It was to be found at which biaxial strain in the (0001) plane the density of AlGaIn2O6 (R3) comes to 6.10 g/cm³, within 0.01 g/cm³. For this, calculations were run with SevenNet-0 in SevenNet. Only 0, +1, +2 and +3 % are available as settings for these runs.

A first run was made at +1 % and gave 6.17 g/cm³. It is known that stretching a crystal usually lowers its density. With the current value too high, the search was therefore moved to +2 %, where 6.10 g/cm³ was found. The target of 6.10 g/cm³ is met within the tolerance, so no further runs were needed.